**What biaxial strain in the (010) plane gives TaReMo2S8 (Pmm2) the density we are after**

To find the biaxial strain in the (010) plane at which TaReMo2S8 (Pmm2) has a density of 6.29 g/cm³ (within 0.01 g/cm³), I did a series of r2SCAN+D3(BJ) runs with VASP 6.6.1. I should mention that I'm limited to -1.5, -1, -0.5 and 0 %, and runs at any other setting aren't possible.

The first run, at 0 %, gave 6.25 g/cm³.

So far the value had come out too low. As stretching a crystal usually lowers its density, the sensible next step was -0.5 %, and that run gave 6.29 g/cm³.

That falls within the tolerance, so no further runs were needed.